Matching a target change in volume per atom within a set of bismuth-doped crystals

Out of 12 bismuth-doped crystals, which one has a change in volume per atom of 3.342 %, to within 0.200 %? I calculated the candidates one by one with PBE in Quantum ESPRESSO 7.5.

For each candidate we already have the distance to the site's neighbours from earlier calculations:

| candidate | crystal structure | defect | mean distance to neighbours (Å) |
|---|---|---|---|
| Sr4Se3S | R-3m | Bi-doped, cell of 32 atoms | 3.2501 |
| PbTiO3 | P4mm | Bi-doped, cell of 30 atoms | 2.1054 |
| Cd6SeS5 | P3m1 | Bi-doped, cell of 36 atoms | 2.8192 |
| Cd2TeSe | P3m1 | Bi-doped, cell of 36 atoms | 2.8802 |
| SnP | P-3m1 | Bi-doped, cell of 36 atoms | 2.7634 |
| Mg2SiGeN4 | Pc | Bi-doped, cell of 32 atoms | 2.2157 |
| CdSnS3 | R-3 | Bi-doped, cell of 30 atoms | 2.7845 |
| SrTiO3 | P4/mmm | Bi-doped, +1% biaxial strain in the (001) plane, cell of 30 atoms | 2.7683 |
| ZrO2 | P4_2/nmc | Bi-doped, cell of 24 atoms | 2.2220 |
| MgAgSb | P4/nmm | Bi-doped, cell of 24 atoms | 3.1152 |
| Hf3TiO8 | I-42m | Bi-doped, cell of 24 atoms | 2.3486 |
| MgCu2Sn | P6_3/mmc | Bi-doped, cell of 24 atoms | 3.0782 |

To choose the next candidate, it helps that for bismuth-doped crystals a larger distance to the site's neighbours has mostly gone with a smaller change in volume per atom in earlier results.

The first candidate, Bi-doped Sr4Se3S, gives 2.745 %. Too low, so the next choice is Bi-doped MgAgSb, whose distance to the site's neighbours is smaller at 3.1152 Å. The result is 0.774 %. For Bi-doped MgAgSb the result moved away from the target, which shows that the distance to the site's neighbours alone is not a reliable guide. Since the result is too low, I moved to a crystal with a smaller distance to the site's neighbours, namely Bi-doped SnP (2.7634 Å), which gives 0.817 %. That falls short, so the next candidate is Bi-doped ZrO2, with a smaller distance to the site's neighbours of 2.2220 Å. Its result is 3.225 %. This crystal matches the target within tolerance, which ends the search.